Using UPET with PET-OMAD-S, we look for the biaxial strain in the (0001) plane at which the density of Zn3Hg3Te5Se (P3m1) comes to 6.83 g/cm³, to within 0.01 g/cm³. Sampling is restricted to 0, +0.5, +1 and +1.5 %, with nothing in between.

At 0 %, the first run gives 6.93 g/cm³.

So far the result is too high. Because stretching a crystal usually lowers its density, the search turns to +1 %. The run there gives 6.83 g/cm³.

The target of 6.83 g/cm³ is met within the tolerance, and the search is complete after two runs.